### Screening crystals that contain selenium for a specified band gap

Calculations with LDA in Quantum ESPRESSO were used to find, among 11 crystals that contain selenium, one whose band gap is 0.98 eV, within 0.06 eV. One candidate was calculated at a time. All structures used here had first been relaxed with r2SCAN.

The candidates are listed below together with their mean atomic mass, known from before.

\begin{tabular}{lr}
\hline
candidate & mean atomic mass (u) \\
\hline
CuBSe2 (I-42d) & 58.07 \\
Sn2TeSe (P4/mmm) & 111.00 \\
ZrSnSe2S2 (P-4) & 72.00 \\
AlGaAg2Se4 (I-4) & 78.54 \\
Hg4PbSe2S3 (I4mm) & 126.37 \\
FeSe2 (Pnnm) & 71.26 \\
Zn4SeS3 (Pmm2) & 54.58 \\
SnSe2 (Fd-3m) & 92.22 \\
Ge3Sb2Te3SeS2 (Cm) & 89.75 \\
Zr2TeSe (Amm2) & 97.25 \\
LiMoSe2 (R-3m) & 65.21 \\
\hline
\end{tabular}

Earlier results for crystals that contain selenium show that those with a higher mean atomic mass mostly have a smaller band gap, and this was used to guide the choice of candidates.

The search was started with Sn2TeSe, which gave 0.00 eV.

To bring the result up, ZrSnSe2S2 was taken next, as its mean atomic mass of 72.00 u is lower. It gave 0.94 eV.

This crystal is therefore the one that was looked for, and the search was ended there.